Here we search for one setting. What biaxial strain in the (001) plane brings the volume per atom of ZrHfO4 (Pc) to 11.05 Å³? We accept any result within 0.02 Å³. The runs use VASP with PBE. The available settings are -2.4, -1.6, -0.8 and 0 %. No values in between can be computed here.

Our starting point is -0.8 %. There the value is 11.30 Å³. Physics tells us that stretching a crystal usually gives it more volume. The value is too high, so we step to -1.6 %. The result is 11.18 Å³. A linear estimate gives about -2.47 %. We pick -2.4 %, the closest available setting. The run gives 11.06 Å³. That meets the tolerance. No further runs are needed.